Target mean nearest-neighbour distance in crystals of two elements: a candidate search

Among 17 crystals of two elements, one with a mean nearest-neighbour distance of 2.779 Å (within 0.030 Å) is sought. Candidates are calculated one after the other with LDA in CP2K.

Values of mean atomic mass are known in advance for all candidates and are shown below.

| candidate | structure | mean atomic mass (u) |
|---|---|---|
| MgTe2 | R-3m | 93.2 |
| CrTe2 | P-3m1 | 102.4 |
| MgTe | wurtzite | 76.0 |
| AlAs | NiAs type | 51.0 |
| CoSn2 | I4/mcm | 98.8 |
| Al3Ni2 | P-3m1 | 39.7 |
| InC | rock salt | 63.4 |
| Si2Sn | I4/mmm | 58.3 |
| Si13C | R3 | 26.9 |
| CoTe | NiAs type | 93.3 |
| Si7C | R3m | 26.1 |
| Si5Ge7 | Cm | 54.1 |
| InBr | Cmcm | 97.4 |
| Sb2Se3 | R-3m | 96.1 |
| CaSn3 | Cu3Au type | 99.1 |
| AlNi | R-3m | 42.8 |
| MnGa | P4/mmm | 62.3 |

Since earlier results for crystals of two elements show that a larger mean nearest-neighbour distance is mostly found together with a higher mean atomic mass, the candidates were chosen accordingly.

Starting with Si5Ge7, a value of 2.367 Å is found. To bring the result up, MgTe2 was tried, having a higher mean atomic mass of 93.2 u. It gives 2.842 Å. As the result is above the target, MgTe was chosen next for its lower mean atomic mass (76.0 u). This gives 2.777 Å. This crystal is thus the one that was sought, found after three runs.